The question is which volume per atom brings the pressure of PbSe (rock salt) to 5.4 GPa, within 0.3 GPa. Calculations with B3LYP in the unnamed plane-wave code answer it. The available settings are 27.524, 28.097, 28.713, 29.244, 29.818 and 30.391 Å³. No others can be run.

Run one is at 30.391 Å³. It gives 1.2 GPa. The value so far is too low. It is known that a smaller volume means a higher pressure. This points to 29.244 Å³. The run there gave 3.3 GPa. The linear estimate from the last two runs is about 28.10 Å³. The closest setting on offer is 28.097 Å³. The result is 5.9 GPa. The target is bracketed by 28.097 Å³ and 29.244 Å³. The setting 28.713 Å³ sits between them and gives 4.4 GPa. No setting meets the target. The neighbouring settings 28.097 Å³ and 28.713 Å³ bracket 5.4 GPa. Neither result is within the tolerance. The closer one is 28.097 Å³, at 5.9 GPa. A straight line between the two reaches 5.4 GPa at about 28.30 Å³.

All runs appear below in the order in which they were made.

\begin{tabular}{lr}
\hline
volume per atom (Å³) & pressure (GPa) \\
\hline
30.391 & 1.2 \\
29.244 & 3.3 \\
28.097 & 5.9 \\
28.713 & 4.4 \\
\hline
\end{tabular}